This problem asks for the strain along [0001] under uniaxial stress that brings the band gap of GaBP2 (R3m) to 0.49 eV, within 0.01 eV. Each run is a PBE calculation in CP2K 2026.2. Calculations can be carried out only at the following settings: -1, -0.5, 0, +0.5 and +1 %.

A first run is made at 0 %. It gives 0.46 eV.

As the value falls short of the target and one point gives no direction, a second calculation is carried out at +1 %. It yields 0.40 eV.

A linear estimate from the last two results places the target at about −0.50 %. The closest setting available, −0.5 %, gives 0.49 eV.

This result is acceptable within the tolerance, which ends the search.